Calculations with CHGNet 0.3.0+D3(BJ) in the chgnet package are used to find at which pressure the density of LiCl (rock salt) comes to 2.344 g/cm³, within 0.020 g/cm³. Calculations can be done at 0, 3, 6 and 12 GPa only.

The search begins at 0 GPa, which gives 2.193 g/cm³. So far the value is too low. We know that pressure raises the density. The search therefore moves to 6 GPa and obtains 2.484 g/cm³. A straight line through the last two runs reaches the target at about 3.1 GPa. The nearest available setting is 3 GPa. It gives 2.342 g/cm³. This value is within the tolerance of the target. The search took three runs in total.